Which strain along [110] under uniaxial stress gives KNbO3 (P4mm) an electronic permittivity of 5.08, within 0.01? Runs with r2SCAN+D3(BJ)-ATM in the unnamed code are carried out until this is settled. Runs are available at -2.25, -1.5, -0.75 and 0 % and at no other settings.

Starting at 0 %, the value comes out as 5.13. An initial value above the target, obtained at the limit of the range, left settings on only one side to try. Next was -0.75 %: 5.09. The result falls within the tolerance, and the search stops after two runs.